Goal: find the share of Zr replaced by Hf at which the lattice parameter b of ZrPbS3 (Pnma) reaches 3.7051 Å, within 0.0010 Å. Calculations with LDA in GPAW. Runs are possible only at 0, 25, 50, 75 and 100 %.

Starting at 75 %: 3.6949 Å. Below target. One run does not show which way to go, so 50 % is tried next: 3.7013 Å. Drawing a line through the last two results gives about 35 %. At 25 % the result is 3.7079 Å. 25 % and 50 % are adjacent settings whose results enclose 3.7051 Å. Neither is within tolerance, so the search stops without a match. 25 % is nearer, at 3.7079 Å. By linear interpolation the target would be reached at about 36 %.